This section finds the pressure at which the maximum zone-centre phonon frequency without LO shift of H9C11O (P-1) comes to 3166 cm⁻¹, within 2 cm⁻¹, using calculations with rVV10 in the unnamed plane-wave code. Calculations are available only at 0, 0.5, 1 and 2 GPa.

At 0 GPa, the first calculation gives 3139 cm⁻¹. At the first setting, which lies at the edge of the range, the value was too low. The search continues on the only side left, with 0.5 GPa, and the result is 3151 cm⁻¹. A straight line through the last two runs reaches the target at about 1.12 GPa. The nearest available setting is 1 GPa, which gives 3165 cm⁻¹. This meets the target of 3166 cm⁻¹ within the tolerance, which ends the search.